At what thickness of a film with (110) faces does the minimum direct gap of ZnTe (zinc blende) come to 1.63 eV, within a tolerance of 0.04 eV? This is settled by calculations at the PBE level in GPAW 26.7.0. Calculations are, however, available only at 4.4, 6.5, 8.7 and 10.9 Å, so the answer must be drawn from these settings alone.

The calculation at 8.7 Å returns 1.75 eV. The value exceeds the target. Since one run alone does not reveal the direction of change, a further calculation is performed at 10.9 Å, yielding 1.61 eV. With the target met to within the tolerance, nothing further is required.